The question is which of 12 films with (001) faces that contain sulfur reaches a surface energy of 0.278 J/m², within 0.040 J/m². Each candidate is calculated in turn, with PET-OMAD-S in UPET.

The candidates and their mean nearest-neighbour distance, as known from earlier calculations, are as follows.

| candidate | crystal structure | film | mean nearest-neighbour distance (Å) |
|---|---|---|---|
| LuS(001) | rock salt | 8.0 Å | 2.586 |
| La2SO6(001) | C2/c | 4.0 Å | 1.832 |
| CuS(001) | Cmcm | 5.5 Å | 2.174 |
| Pb3Se2S(001) | Immm | 6.5 Å | 2.945 |
| AlGaS3(001) | C2/m | 13.5 Å | 2.265 |
| OsSbS(001) | P2_1/c | 5.8 Å | 2.372 |
| Pb3SeS2(001) | Immm | 19.0 Å | 2.866 |
| ZrS(001) | P4/nmm | 21.4 Å | 2.594 |
| PdSeS(001) | P2_1/c | 11.4 Å | 2.267 |
| TaInSe2S2(001) | P2_1/c | 6.3 Å | 2.406 |
| RuS2(001) | Pnnm | 14.4 Å | 2.231 |
| CaS(001) | rock salt | 8.5 Å | 2.785 |

The choice uses a trend seen before in films with (001) faces that contain sulfur. Crystals of this kind with a larger mean nearest-neighbour distance mostly have a lower surface energy.

1. The first candidate, PdSeS(001), gives 0.733 J/m².
2. Too high. So the next candidate has a larger mean nearest-neighbour distance. This is LuS(001), at 2.586 Å. Result: 0.294 J/m².

This is the crystal we were looking for. No further candidate is needed.